## Finding the biaxial strain in the (0001) plane that gives NiPtTe2 (R3m) a chosen strain normal to the plane

At what biaxial strain in the (0001) plane does the strain normal to the plane of NiPtTe2 (R3m) reach -1.019 %, within 0.200 %? We answer this with calculations using PBEsol in CP2K. Only the following settings are available for runs: -1.6, -0.8, +0.8 and +1.6 %.

We begin at -0.8 % and obtain 1.045 %. Because a crystal that is stretched in a plane usually gets thinner across it, a result that is too high points toward +1.6 %. Running at +1.6 %, we obtain -1.995 %. The linear estimate from the last two runs is about +0.83 %. The nearest setting we can use is +0.8 %, and it yields -1.008 %. The value falls within the tolerance, so no further runs are needed. In all, the search took three runs.